Question: at which biaxial strain in the (100) plane does the mean nearest-neighbour distance of HfTiO4 (I-4m2) reach 1.976 Å, within 0.002 Å? Calculations with PBE in Quantum ESPRESSO 7.5 answer it. Runs can be made only at -3, -2, -1 and 0 %. Settings in between cannot be run.

The search begins at 0 %, with a result of 1.998 Å. Because stretching a crystal usually moves its atoms apart and the current value is too high, the next setting to try is −2 %. This yields 1.976 Å. The result is close enough to the target 1.976 Å. No further run is needed.